Matching a specified volume per atom among crystals of space group Cmc2_1 that contain oxygen

Target: volume per atom of 12.5 Å³, tolerance 0.4 Å³. Candidates: 9 crystals of space group Cmc2_1 that contain oxygen. Method: PET-MAD-S 1.6. Program: UPET 0.3.1. Calculations are made one candidate at a time.

Each candidate is listed with its mean atomic mass, which does not need to be calculated.

```json
[
  {"candidate": "Si2As2O", "mean atomic mass (u)": 44},
  {"candidate": "Li2SnO3", "mean atomic mass (u)": 30},
  {"candidate": "Si2N2O", "mean atomic mass (u)": 20},
  {"candidate": "Si2P2O", "mean atomic mass (u)": 27},
  {"candidate": "Na2SiO3", "mean atomic mass (u)": 20},
  {"candidate": "La2Ti2O7", "mean atomic mass (u)": 44},
  {"candidate": "TiAl2O5", "mean atomic mass (u)": 23},
  {"candidate": "Rb2PbO3", "mean atomic mass (u)": 71},
  {"candidate": "Li2GeO3", "mean atomic mass (u)": 22}
]
```

Among crystals of space group Cmc2_1 that contain oxygen, a higher mean atomic mass has mostly gone with a larger volume per atom in earlier results. The next candidate is chosen on this basis. For Li2SnO3, the first crystal calculated, the volume per atom comes out as 11.9 Å³. The value is too low. La2Ti2O7, with its higher mean atomic mass of 44 u, is calculated next and yields 12.6 Å³. This is the crystal that was looked for. No further candidates are examined.